# Crystals that contain iodine: identification of a crystal with a specified mean nearest-neighbour distance

Target: mean nearest-neighbour distance of 2.183 Å, within 0.050 Å, among 14 crystals that contain iodine. Method r2SCAN, program VASP, one candidate per run. Known mean atomic masses of the candidates:

```
candidate,structure,mean atomic mass (u)
KCaI3,cubic perovskite,92
Cd2Ge2I3N3,R3,79
Cs2Pb2I5Br,I4/mmm,139
Rb2TeI6,Fm-3m,118
CsCdI2Br,P4/mmm,116
InI,CsCl type,121
NaLaBiI,P4/mmm,124
Li4IN,R-3m,28
Au4PIO4,C2/m,101
CsPbI3,Cmcm,144
NaI,CsCl type,75
Ba2HI2F,P2_1/m,91
CsSnI2Br,P4/mmm,117
BaNa2IN,P4/mmm,65
```

Earlier results for crystals that contain iodine show that those with a higher mean atomic mass mostly have a larger mean nearest-neighbour distance. This trend, which holds for crystals that contain iodine, was used to guide the choice.

The first candidate is CsCdI2Br. Its mean nearest-neighbour distance comes out as 3.127 Å.

The value exceeds the target. A lower mean atomic mass is chosen, that of BaNa2IN (65 u), giving 2.741 Å.

Above target, hence a candidate with a lower mean atomic mass: Li4IN (mean atomic mass 28 u) gives 2.159 Å.

With this result the search ends, since this crystal is the one being looked for.